Screening crystals of space group P3m1 by volume per atom

Goal: a volume per atom of 8.8 Å³, to within 0.9 Å³. The candidates are 14 crystals of space group P3m1. PET-OMat-S calculations in UPET are run for one at a time.

We already have the mean atomic mass for all candidates:

| candidate | mean atomic mass (u) |
|---|---|
| NiRu6Mo3 | 95.30 |
| Ga2PN | 46.11 |
| Cr3RuCN3 | 38.89 |
| BeSiN2 | 16.28 |
| FeCoNi | 57.82 |
| ZnHgSe2 | 105.98 |
| CaAl2SiPb | 65.87 |
| Si7Ge4SnC4 | 40.87 |
| AlCo2Ag2As | 72.58 |
| AlCu7Ag8 | 83.42 |
| Al3Ga3BiAs5 | 72.81 |
| ZrTiWN3 | 60.83 |
| HgPbTeS | 141.86 |
| Al2InSb2As | 81.20 |

A rule from earlier results applies to crystals of space group P3m1. Those with a higher mean atomic mass mostly have a larger volume per atom. So the mean atomic mass guides the choice.

We start with FeCoNi. The result is 11.1 Å³.

Too high. We move to a lower mean atomic mass and pick Ga2PN (46.11 u). The result is 16.1 Å³.

This goes against the rule of thumb. Ga2PN moved the result away from the target. Other factors matter besides mean atomic mass. The search continues. With the result too high, the search moves to BeSiN2, whose mean atomic mass of 16.28 u is lower, and obtains 8.6 Å³.

The result matches 8.8 Å³ within the tolerance. The search among the crystals stops here.